The question is which of 13 crystals of space group Cmcm that contain silicon reaches a Debye temperature of 478.74 K, with a tolerance of 10.00 K. PET-OMAD-S calculations in UPET test one candidate at a time. Already available for each candidate is its mean atomic mass, as follows.

```
candidate	mean atomic mass (u)
TiSi	37.98
Ag2SiO3	48.64
CaSi	34.08
HfSi	103.29
ZrSi	59.65
ZrSi2	49.13
SrSi	57.85
NbSi	60.50
YSi	58.50
TiSi2	34.68
Si	28.09
HfSi2	78.22
Pt6Si2Ge	144.36
```

The choice rests on earlier results for crystals of space group Cmcm that contain silicon, in which a higher mean atomic mass mostly comes with a lower Debye temperature.

The search starts with HfSi, which gives 361.07 K. Too low, so the search moves to a lower mean atomic mass. HfSi2, at 78.22 u, gives 436.09 K. The last two results, joined by a straight line, suggest a mean atomic mass of about 63.97 u. Among the remaining crystals, NbSi at 60.50 u is closest. It gives 472.48 K. Its result matches the target of 478.74 K within the tolerance, and the search stops after three runs.